The task is to find, among 14 crystals that contain aluminium, one whose maximum zone-centre phonon frequency without LO shift is 271.07 cm⁻¹ to within 10.00 cm⁻¹. Each candidate is calculated separately with HSE06 in the unnamed plane-wave code. For each candidate the mean nearest-neighbour distance is already known from earlier calculations:

```
candidate,structure,mean nearest-neighbour distance (Å)
AlHg2,I4/mmm,3.0028
AlRu,CsCl type,2.5742
Al2In2P3N,Pmm2,2.2083
V2Zn5Al,C222,2.7008
Al3Co2,P-3m1,2.3902
Y3Mg2Al,P-3m1,3.2062
AlCu2Sn3,Fmm2,2.7588
Al4Ni3Ag,Cmmm,2.5249
Al4Ni3Ru,P4/mmm,2.4994
AlNi,CsCl type,2.4802
ZnAl2Se4,I-42m,2.4184
Al2Ru,Fddd,2.5596
TiAlPt2,P4/mmm,2.6668
Nb4Al3,P6/mmm,2.6167
```

Earlier results for crystals that contain aluminium show that those with a larger mean nearest-neighbour distance mostly have a lower maximum zone-centre phonon frequency without LO shift. This guides the choice. First, AlCu2Sn3 is calculated. The result is 170.85 cm⁻¹. This is too low, so the next candidate should have a smaller mean nearest-neighbour distance: Al2Ru, with 2.5596 Å. It gives 479.38 cm⁻¹. The linear estimate from the last two results is a mean nearest-neighbour distance of about 2.6941 Å. Of the crystals left, V2Zn5Al, at 2.7008 Å, is nearest, and it gives 277.17 cm⁻¹. Its value matches the target of 271.07 cm⁻¹ within the tolerance, and the search stops after three runs.